Here the question is which of 10 sulfur-doped crystals gives a gap between filled and empty levels of 2.004 eV. A deviation of 0.100 eV is allowed. The gap between filled and empty levels is calculated candidate by candidate, using r2SCAN in the unnamed plane-wave code. Earlier calculations give the distance to the site's neighbours of each candidate. The table lists them.

```
candidate    crystal structure                     defect  mean distance to neighbours (Å)
CdCuAgSnSe4                I-4  S-doped, cell of 40 atoms                            2.460
Ga4In3As2P5                 Cm  S-doped, cell of 28 atoms                            2.516
Sr2TaAlO6                Fm-3m  S-doped, cell of 40 atoms                            2.245
Ba2LaRuO6                  P-1  S-doped, cell of 40 atoms                            2.310
GeSe2                    I-42d  S-doped, cell of 48 atoms                            2.244
PbTe                 rock salt  S-doped, cell of 32 atoms                            3.162
Ca2Ga2O5                  Ima2  S-doped, cell of 36 atoms                            2.251
ScInN2                  Pmn2_1  S-doped, cell of 32 atoms                            2.489
Sc2Ge2O7                  C2/m  S-doped, cell of 33 atoms                            2.107
YSc2InN4                 I-4m2  S-doped, cell of 32 atoms                            2.503
```

Among sulfur-doped crystals, a larger distance to the site's neighbours mostly goes with a smaller gap between filled and empty levels. Earlier results show this. We use it to pick the next candidate.

1. S-doped ScInN2 is calculated first. The result is 0.000 eV.
2. This lies below the target. A smaller distance to the site's neighbours should help. S-doped Sc2Ge2O7 is taken next, with a distance to the site's neighbours of 2.107 Å. The result is 4.214 eV.
3. Draw a straight line through the last two results. It reaches the target near a distance to the site's neighbours of 2.307 Å. The closest remaining candidate is S-doped Ba2LaRuO6, with 2.310 Å. Its result is 0.921 eV.
4. A linear estimate from the last two results gives a distance to the site's neighbours of about 2.243 Å. S-doped GeSe2 is nearest among those left. Its distance to the site's neighbours is 2.244 Å, and it gives 2.007 eV.

This is the crystal we were looking for.